For Hf2Pd (I4/mmm), the biaxial strain in the (001) plane is changed until the basal-plane phonon-limited resistivity at 300 K is 14.67 μΩ cm, within 0.02 μΩ cm. All runs are done with PBEsol in the unnamed plane-wave code. Only the values -1, -0.5, 0, +0.5 and +1 % can be sampled in the calculations.

We start at 0 %. The result is 14.91 μΩ cm. Too high so far. To find the direction, a second run is made at −0.5 %, giving 15.30 μΩ cm. The last two runs, joined by a straight line, point to about +0.31 %. At +0.5 %, the nearest available setting, the result is 14.73 μΩ cm. The last step went the right way but not far enough. The next run is at +1 %, further on, and gives 14.67 μΩ cm. This meets the target of 14.67 μΩ cm within the tolerance. The search ends.

Below is the full list of runs, in the order in which they were made.

| strain (%) | basal-plane phonon-limited resistivity at 300 K (μΩ cm) |
|---|---|
| 0 | 14.91 |
| −0.5 | 15.30 |
| 0.5 | 14.73 |
| 1 | 14.67 |